The task is to pick, from 10 crystals that contain indium, a crystal whose transverse speed of sound is 3.6 km/s, within 0.1 km/s. The transverse speed of sound is computed with PET-OMat-S in UPET 0.3.1, one candidate after another.

From earlier calculations, the mean nearest-neighbour distance of each candidate is already known:

```
candidate      structure  mean nearest-neighbour distance (Å)
In2NiS4           spinel                                2.377
AlIn4P5             Imm2                                2.497
In3AsP2             Pmm2                                2.599
In2AuPd2            P3m1                                2.723
InPtSn             P-4m2                                2.802
Al3Ga2InSb6         P3m1                                2.715
In2AgAsSe2         I-4m2                                2.667
Al5Ga2InAs2N6       Imm2                                2.014
In6FeOs           Pmn2_1                                2.656
YScIn2N4            P4mm                                2.274
```

In crystals that contain indium, the mean nearest-neighbour distance and transverse speed of sound have tended to move in opposite directions in earlier results: a larger mean nearest-neighbour distance mostly means a lower transverse speed of sound. That guides the search.

First up is In2NiS4, and its transverse speed of sound is 2.0 km/s.

That falls short, so the next candidate is Al5Ga2InAs2N6, with a smaller mean nearest-neighbour distance of 2.014 Å. Its result is 3.6 km/s.

So this is the one, and the search ends after two runs.